I searched 12 sheets that contain tin for a work function of 5.873 eV, allowing 0.030 eV. The calculations were made with PBE+D3(BJ) in VASP, one candidate after another. For each candidate, the mean nearest-neighbour distance has been calculated previously and is given in the following table.

```
candidate           form  mean nearest-neighbour distance (Å)
TaVSnS6     single layer                               2.4394
HfTaSn2S8   single layer                               2.5154
ZrSnTe2Se2  single layer                               2.7905
VSn2Se3S3       2 layers                               2.4963
MoSnS4          2 layers                               2.4472
ZrTaSnS6    single layer                               2.5044
TaSnSeS3    single layer                               2.4923
Ti3SnS8     single layer                               2.4458
NbSnTe2Se2  single layer                               2.6871
Zr2HfSnTe8  single layer                               2.8867
TiSn2Se2S4  single layer                               2.5346
VSnSe4          2 layers                               2.5268
```

Among sheets that contain tin, a larger mean nearest-neighbour distance has mostly gone together with a smaller work function in earlier results, and this guided the search.

The first calculation, for Ti3SnS8, gave 6.028 eV.

As the value was too high, I moved to VSnSe4, whose mean nearest-neighbour distance of 2.5268 Å is larger. It gave 5.378 eV.

From a linear estimate through the last two results, a mean nearest-neighbour distance of about 2.4651 Å would be needed. The nearest candidate left was MoSnS4, at 2.4472 Å, giving 5.886 eV.

This is the crystal sought. The search took three runs in total.